At which pressure does the lattice parameter c of AlGaIn6N8 (Pm) come to 11.1378 Å, within 0.0100 Å? Calculations with PBE, carried out in VASP 6.6.1, are used to answer this. Runs are possible at 0, 3, 6, 9 and 12 GPa, and at no intermediate or other setting.

The first run, at 0 GPa, gives 11.3385 Å. The current value is too high. It is known that pressure usually shortens the lattice parameters, so the search continues with 6 GPa, which yields 11.2013 Å. The straight line through the two most recent results meets the target at roughly 8.8 GPa. At 9 GPa, the nearest setting available, the result is 11.1434 Å. This lies within the tolerance of the target value, and no further runs are needed.